**Locating the biaxial strain in the (0001) plane at which MgZnO2 (P3m1) reaches a target in-plane stress**

The question here is at which biaxial strain in the (0001) plane the in-plane stress of MgZnO2 (P3m1) reaches 2.04 GPa, within 0.40 GPa. We answer it with PET-OMat-S calculations in UPET. For this question the available settings are -2, -1, +1 and +2 %. Intermediate values cannot be run.

The first run, at -2 %, gives -4.20 GPa. The result so far is too low, and more stretching needs more tensile stress. On that basis the search continues with +1 %, which returns 1.87 GPa. With 1.87 GPa at +1 %, the target is met after two runs.